# In-plane stress of MgHgI4 (P-4m2) as a function of biaxial strain in the (001) plane

This part of the data set records a search for the biaxial strain in the (001) plane that brings the in-plane stress of MgHgI4 (P-4m2) to 0.12 GPa, to within 0.03 GPa, using calculations with optB88-vdW in SIESTA. Calculations in this data set can be run only at -1.5, -0.75, +0.75 and +1.5 %, and no intermediate settings are available.

A first calculation at −0.75 % returns −0.16 GPa. The value so far was too low, and since more stretching needs more tensile stress, the search moved to +0.75 %, which gave 0.14 GPa. As this lies within the tolerance of the target, the search ended at this point.